## KSrCO3F (P-6m2): setting the band gap by changing the biaxial strain in the (0001) plane

For KSrCO3F (P-6m2), the biaxial strain in the (0001) plane is changed until the band gap is 4.413 eV, within 0.004 eV. All runs are done with WC in ABINIT. Only the values -3, -2, -1 and 0 % can be sampled in the calculations.

At 0 %, the first run gives 4.349 eV. Run one used the outermost setting, and the value came out too low. The remaining settings are all on one side. The search moved to -1 %. This run gave 4.383 eV.

A straight line through the last two runs reaches the target at about -1.9 %. The nearest available setting is -2 %, which gives 4.411 eV. This result lies close enough to the target of 4.413 eV. The search stops after three runs.